Goal: a band gap of 1.837 eV ± 0.080 eV among 12 crystals that contain gallium. Candidates are calculated one by one (PBE, GPAW 26.7.0). All structures had been relaxed with PBE+D3(BJ) first. Candidates with their known mean atomic mass:

<table>
<tr><th>candidate</th><th>structure</th><th>mean atomic mass (u)</th></tr>
<tr><td>LiGaH4O4</td><td>P2/m</td><td>14</td></tr>
<tr><td>ScGaO3</td><td>P3m1</td><td>33</td></tr>
<tr><td>GaAgH4O4</td><td>P2/m</td><td>25</td></tr>
<tr><td>GaSbP2</td><td>P3m1</td><td>63</td></tr>
<tr><td>Ga2InSe2S</td><td>Cm</td><td>74</td></tr>
<tr><td>GaAgCl4</td><td>C2/m</td><td>53</td></tr>
<tr><td>Ga2TeSe</td><td>R3m</td><td>87</td></tr>
<tr><td>VGaSe2S2</td><td>P-6m2</td><td>57</td></tr>
<tr><td>GaIn3Se3S</td><td>P3m1</td><td>85</td></tr>
<tr><td>GaInSe2</td><td>R3m</td><td>86</td></tr>
<tr><td>Ga3InTeSe3</td><td>P3m1</td><td>86</td></tr>
<tr><td>GaSbTe2Se</td><td>R3m</td><td>105</td></tr>
</table>

In earlier results for crystals that contain gallium, mean atomic masses and band gaps mostly move in opposite directions, a higher mean atomic mass going with a smaller band gap. This guides the choice. Ga2InSe2S comes first and yields 0.792 eV. Too low. Next is GaAgCl4, whose mean atomic mass is lower (53 u). Result: 1.882 eV. The result meets 1.837 eV within the tolerance, and this crystal is the one looked for.